Calculations with PET-OMAD-S in UPET are used to determine the biaxial strain in the (11-20) plane at which the volume per atom of SiGe5 (P3m1) equals 22.978 Å³, within a tolerance of 0.040 Å³. Runs are available at 0, +0.75, +1.5 and +2.25 % and at no other settings.

The run at 0 % serves as a starting point and gives 22.239 Å³. The value obtained so far is too low. Since stretching a crystal usually gives it more volume, the next run uses +1.5 %, which gives 22.735 Å³. From the last two runs, a linear estimate gives about +2.23 %. The next run is made at +2.25 %, the setting closest to it, with the result 22.994 Å³. With this value the target of 22.978 Å³ is met within the tolerance, and the search is finished.